We want the mean nearest-neighbour distance of CoNiSi4 (R-3m) at 2.276 Å, within 0.001 Å, and need the biaxial strain in the (0001) plane that gets us there. Method: PBEsol, program: VASP. The available settings are limited to -2.4, -1.6, -0.8 and 0 %, and the answer must be sought among these.

The first run, at 0 %, gives 2.280 Å. With the value too high and knowing that stretching a crystal usually moves its atoms apart, we step over to -1.6 %. That run gives 2.270 Å. The linear estimate says about -0.64 %. We ran the nearest available setting, -0.8 %, and got 2.275 Å. This falls within the tolerance of the target, and the search ends after three runs.